Here the question is which of 15 crystals of four elements gives a minimum direct gap of 5.25 eV. A deviation of 0.20 eV is allowed. The minimum direct gap is calculated candidate by candidate, using PBEsol0 in the unnamed plane-wave code. These calculations used fixed structures. They had been relaxed earlier with PBE.

The table lists the mean atomic mass of each candidate. These values are already known.

<table>
<tr><th>candidate</th><th>mean atomic mass (u)</th></tr>
<tr><td>LaAl2BiO6 (P-3m1)</td><td>49.78</td></tr>
<tr><td>Al4GaAs4P (R3m)</td><td>50.83</td></tr>
<tr><td>BaSrTi2O6 (Pmm2)</td><td>41.67</td></tr>
<tr><td>Sc2SiGeO7 (Cm)</td><td>27.51</td></tr>
<tr><td>LaSc2BiO6 (P-3m1)</td><td>53.38</td></tr>
<tr><td>HfTiGe2O8 (Cm)</td><td>41.63</td></tr>
<tr><td>YScAl2O6 (I-42m)</td><td>28.38</td></tr>
<tr><td>Na4SiGeO6 (Cm)</td><td>24.06</td></tr>
<tr><td>MgZn2WO6 (I4/m)</td><td>43.49</td></tr>
<tr><td>La2SiGeO7 (Cm)</td><td>44.59</td></tr>
<tr><td>ZnPb3Se3S (R3m)</td><td>119.49</td></tr>
<tr><td>TaBi2PO8 (Cm)</td><td>63.16</td></tr>
<tr><td>In2SiGeO7 (Cm)</td><td>40.21</td></tr>
<tr><td>SrCaTi2O6 (Pmm2)</td><td>31.94</td></tr>
<tr><td>Ca2ZrSnO6 (I4/m)</td><td>38.61</td></tr>
</table>

The choice is guided by earlier results. In crystals of four elements, the mean atomic mass and the minimum direct gap mostly move in opposite directions. A higher mean atomic mass points to a smaller minimum direct gap.

1. Start with Na4SiGeO6. The calculation gives 5.87 eV.
2. This lies above the target. A higher mean atomic mass should help. SrCaTi2O6 is taken next, with a mean atomic mass of 31.94 u. The result is 4.64 eV.
3. Use a straight line through the two latest results. It suggests a mean atomic mass of about 28.03 u. The nearest candidate left is YScAl2O6, at 28.38 u. It gives 5.37 eV.

This crystal meets the target of 5.25 eV. The search is complete.